We want to know at which strain along [110] under uniaxial stress the volume per atom of Sr2HfRuO6 (I4/m) comes to 13.35 Å³, allowing 0.02 Å³ either way. PBE calculations in VASP will tell us. The available runs cover -2.4, -1.2, 0, +1.2 and +2.4 %, and no other settings.

The first run, at 0 %, gives 13.14 Å³.

The current value is too low. We know that stretching a crystal usually gives it more volume. That points to +1.2 % as the next setting, and it gives 13.24 Å³.

From a straight line through the last two points, the target should lie near +2.5 %. The closest setting we can use is +2.4 %, and there the result is 13.34 Å³.

The result is within the tolerance, and the search is finished after three runs.